### Finding the biaxial strain in the (010) plane that gives MgCd3Te4 (Cm) a chosen band gap

The task is to find the biaxial strain in the (010) plane at which the band gap of MgCd3Te4 (Cm) reaches 0.75 eV, within 0.01 eV. We answer this with LDA calculations in CP2K. Calculations are available only at the following settings: -1.2, 0, +1.2 and +2.4 %.

The first run, at 0 %, gives 1.01 eV. The value is too high. With only one run we cannot tell the direction, so we try −1.2 % next and get 1.02 eV. The direction was wrong, so we go to the other side, to +1.2 %, and obtain 0.89 eV. That step helped but did not reach the target. A run further on, at +2.4 %, gives 0.75 eV. That is close enough to 0.75 eV to fall within the tolerance, and the search stops after four runs.